Finding the share of Te replaced by Se that gives Te (P3_121) the wanted lattice parameter b

The goal is to find the share of Te replaced by Se at which the lattice parameter b for Te (P3_121) comes to 4.382 Å, within 0.010 Å. I ran rVV10 calculations in the unnamed plane-wave code at several settings. Keep in mind that runs are only possible at 0, 16.7, 50, 83.3 and 100 %, so the answer has to be one of those settings.

I started at 16.7 % and got 4.512 Å. The value is above the target, but a single run doesn't show the direction. A second run at 0 % gives 4.524 Å. That moved the wrong way, so the next run is on the other side, at 50 %. It gives 4.376 Å. Good enough, as it's inside the tolerance, and the search ends there.